Selecting a crystal by elastic constant C11 from among crystals that contain scandium

This workflow searches 12 crystals that contain scandium for an elastic constant C11 of 122.17 GPa, accepting results within 10.00 GPa. Each candidate is calculated in turn with PET-OMAD-S in UPET.

For reference, the table below lists the formation energy of every candidate, taken from earlier calculations.

| candidate | structure | formation energy (eV/atom) |
|---|---|---|
| ScAu2 | I4/mmm | −0.8510 |
| La2Sc2Si3 | P-6m2 | −0.3482 |
| ScB2 | P6/mmm | −0.8949 |
| ScNbCS | R3m | −1.1730 |
| NaSc2CuTe4 | P4/mmm | −0.7809 |
| ScPd3 | Cu3Au type | −0.8642 |
| ScAl2InN4 | R3m | −1.0617 |
| ScInN2 | I-42d | −0.8670 |
| ScAgSn | half-Heusler | −0.5053 |
| Lu2ScIn9 | P-3m1 | −0.3675 |
| Y2Sc2AlN5 | I4/mmm | −1.7267 |
| Y2Sc2InN5 | R3m | −1.5191 |

Among crystals that contain scandium, a higher formation energy has mostly gone with a lower elastic constant C11 in earlier results. The search uses this to decide which candidate to try. The search starts with La2Sc2Si3. Its elastic constant C11 comes out at 62.67 GPa. Since the value is too low, ScAgSn is tried next because of its lower formation energy of −0.5053 eV/atom. Its result is 109.34 GPa. The result lies below the target. We therefore move to a lower formation energy and try ScAu2 (−0.8510 eV/atom), which gives 155.19 GPa. Too high. The next choice is NaSc2CuTe4, whose formation energy of −0.7809 eV/atom is higher, and it yields 116.38 GPa. That matches the target within the tolerance, and the search stops.